Using PBEsol in GPAW 26.7.0, we searched for the thickness of a film with (11-20) faces giving a mean nearest-neighbour distance of 2.7194 Å for AlAg (R-3m), to within 0.0007 Å. The available runs covered 5.8, 7.3, 8.8 and 10.2 Å and no other settings.

We started at 10.2 Å, which gave 2.7207 Å. With the first run at one end of the range and its value too high, the remaining settings all lay on one side. We ran 8.8 Å next and obtained 2.7190 Å. That result lay close enough to the target of 2.7194 Å, so no further runs were made.